Tuning the band gap of H4CN2O (Pnma) through the pressure

At which pressure does the band gap of H4CN2O (Pnma) reach 6.256 eV, within 0.040 eV? We answer this with calculations using TASK in VASP 6.6.1. The crystal structures were relaxed beforehand with HSE06+D3. The runs are limited to 0, 2, 4 and 6 GPa.

At 0 GPa, the first run gives 6.839 eV. The first run was made at an extreme setting. Its result was too high. That leaves only the settings on one side. The next choice is 2 GPa, which gives 6.590 eV. By a straight line through the last two points, the target lies at about 4.7 GPa. We run at 4 GPa, the nearest setting. This gives 6.382 eV. Draw a straight line through the last two results. It meets the target near 5.2 GPa. The closest setting we can use is 6 GPa, which gives 6.173 eV. The search ends without a match. The results for 4 GPa and 6 GPa lie on either side of 6.256 eV. Both miss the tolerance. We report 6 GPa, with 6.173 eV, as the closest. Between the two results, a straight line reaches 6.256 eV at about 5.2 GPa.